# Finding the biaxial strain in the (0001) plane that gives TiSi3C4 (P3m1) the wanted mean nearest-neighbour distance

Using PBEsol in GPAW, we look for the biaxial strain in the (0001) plane at which the mean nearest-neighbour distance of TiSi3C4 (P3m1) equals 1.9094 Å to within 0.0010 Å. Keep in mind that calculations are available only at -0.8, 0, +0.8 and +1.6 %, so the answer has to be one of these settings.

Starting at 0 %, we find 1.9124 Å. So far the result is too high. Recall that stretching a crystal usually moves its atoms apart. Following that, we try -0.8 % next and obtain 1.9056 Å. There is no setting that works. The target of 1.9094 Å falls between the results of the neighbouring settings -0.8 % and 0 %, and neither result is close enough. We take 0 %, the closer of the two, which gives 1.9124 Å. Connecting the two results with a straight line, the target is reached at about -0.35 %.